The question is which of 11 crystals that contain copper has a formation energy of -0.2199 eV/atom, within 0.0400 eV/atom. We calculate the formation energy with rVV10 in VASP 6.6.1, one candidate at a time. Earlier calculations already give the mean nearest-neighbour distance for every candidate. These values are collected here.

| candidate | structure | mean nearest-neighbour distance (Å) |
|---|---|---|
| Cu2C2SN2O | Pm | 1.4229 |
| HfCdCu2O4 | P4mm | 2.1200 |
| InCuS | Pma2 | 2.3416 |
| CoCu2Au | F-43m | 2.6143 |
| TlCu2BSe4 | I-4 | 2.2864 |
| InCuSe | Pma2 | 2.5061 |
| ZrCu | P4/nmm | 2.7503 |
| Ti3Cu | Pm-3n | 2.5787 |
| CuSnO2 | P4/nmm | 2.0489 |
| InCuO | Pma2 | 1.9936 |
| CuIrWMo | Pmm2 | 2.7334 |

Earlier results for crystals that contain copper show that those with a larger mean nearest-neighbour distance mostly have a higher formation energy. We use this to guide the choice of candidates.

The first candidate is CuSnO2, and its formation energy comes out as -1.0092 eV/atom. That is too low, so the next candidate should have a larger mean nearest-neighbour distance. We chose CuIrWMo, whose mean nearest-neighbour distance is 2.7334 Å, and it gives -0.0093 eV/atom. Drawing a straight line through the last two results, we expect the target at a mean nearest-neighbour distance of roughly 2.5892 Å. Ti3Cu, with 2.5787 Å, is the nearest remaining candidate and gives -0.0482 eV/atom. That is too high, so the next candidate should have a smaller mean nearest-neighbour distance. We chose InCuS, whose mean nearest-neighbour distance is 2.3416 Å, and it gives -0.1949 eV/atom. This crystal is the one we were looking for, so the search stops here.